At which strain along [100] under uniaxial stress does the uniaxial stress of SrO2 (I4/mmm) reach -1.27 GPa, within 0.30 GPa? Calculations with PBEsol in the unnamed plane-wave code answer this question. Runs are restricted to -2, -1, +1 and +2 %, and no intermediate settings can be computed.

With the first setting, -2 %, the value is -2.97 GPa. So far the value is too low. Since more stretching needs more tensile stress, the next setting lies on the side that corrects this, and +1 % gives 1.42 GPa. From a linear estimate through the last two runs, the target lies at about -0.8 %. The closest setting, -1 %, gives -1.46 GPa. Since the result falls within the tolerance of the target, the search ends.

All runs described above are listed below in the order in which they were made.

```
strain (%)  uniaxial stress (GPa)
-2                          -2.97
1                            1.42
-1                          -1.46
```